# Finding the share of Sb replaced by As at which GaIn4Sb5 (Imm2) reaches a chosen Young's modulus

We want to know the share of Sb replaced by As for which the Young's modulus of GaIn4Sb5 (Imm2) comes to 52.87 GPa within 0.40 GPa. Calculations with MACE-MPA-0+D3(BJ), carried out in MACE, will tell us. The set of possible settings is fixed: runs can be made at 40, 60, 80 and 100 %, but not at any other value.

As a starting point we take 40 %, and the result is 50.37 GPa. Run one took an extreme setting and fell short. Settings on one side are all that is left. Trying 60 % gives 53.05 GPa. That is close enough to the target of 52.87 GPa, and the search stops after two runs.